Objective: the pressure at which Se2C (P4_2/mnm) has a minimum direct gap of 3.156 eV, to within 0.030 eV. Method: B1WC as implemented in VASP. Structural relaxation was performed with HSE06+D3 before the property calculations. Calculations are available only at the following settings: 0, 0.5, 1 and 1.5 GPa.

The search starts at 0 GPa, giving 3.429 eV. With the first result, obtained at the end of the range, exceeding the target, the remaining candidates all lie on one side. 1 GPa follows and yields 2.974 eV.

A linear fit to the two most recent results places the target near 0.60 GPa. At 0.5 GPa, the nearest setting available, the result is 3.141 eV. With this result inside the tolerance, the search concludes after three runs.

The following table gives each run described above, in the order in which it was made.

```json
[
  {"pressure (GPa)": 0, "minimum direct gap (eV)": 3.429},
  {"pressure (GPa)": 1, "minimum direct gap (eV)": 2.974},
  {"pressure (GPa)": 0.5, "minimum direct gap (eV)": 3.141}
]
```